### Finding the pressure at which Fe (bcc) reaches a target lattice parameter a

To answer at which pressure the lattice parameter a of Fe (bcc) reaches 2.818 Å within 0.003 Å, runs with PET-OMat-S in UPET 0.3.1 are carried out. Only the settings 0, 2, 4, 6 and 8 GPa were available for the runs.

First, 0 GPa is tried, giving 2.834 Å. It is known that pressure usually shortens the lattice parameters. With the present value too high, the next run therefore uses 4 GPa, which yields 2.803 Å. Linear estimation from the last two runs gives about 2.1 GPa. Of the available settings, 2 GPa lies nearest, and it yields 2.819 Å. Here the tolerance is met, and the search stops after three runs in total.